The search looks among 11 crystals of two elements for one with a band gap of 2.286 eV, within 0.200 eV. Candidates are calculated one by one with PBEsol+D3(BJ) in Quantum ESPRESSO 7.5. Earlier calculations provide the formation energy of all candidates. They are listed here.

```
candidate     structure  formation energy (eV/atom)
Sb2Te3             R-3m                      -0.114
Mg3As2            Pn-3m                      -0.413
HgS           rock salt                      -0.181
Na2Se      antifluorite                      -1.062
SiO2             P6_222                      -2.880
SiO2             rutile                      -2.897
HgSe          rock salt                      -0.113
HgO              I4/mmm                      -0.255
BAs            wurtzite                      -0.019
BP             wurtzite                      -0.442
BN             wurtzite                      -1.434
```

The choice among crystals of two elements is guided by earlier results. Within crystals of two elements, a higher formation energy mostly comes with a smaller band gap.

The search starts with BP, which gives 0.727 eV. This is too low, so a crystal with a lower formation energy is next: Na2Se, at -1.062 eV/atom. It gives 2.150 eV. The search ends with Na2Se: its value of 2.150 eV meets the target after two runs.